The goal is a formation energy of -1.997 eV/atom for Zn3CdO4 (Pm), with a tolerance of 0.040 eV/atom. We vary the share of Zn replaced by Mg and calculate each case with PBEsol in SIESTA 5.4.2. Not every setting can be computed. The runs are limited to 0, 33.3, 66.7 and 100 %.

A first calculation at 0 % gives -1.416 eV/atom.
The first setting tried was the outermost one available. The value it produced was too high. Only one direction is left open. The next run uses 66.7 % and returns -1.996 eV/atom.
That is close enough to -1.997 eV/atom, and we can stop here.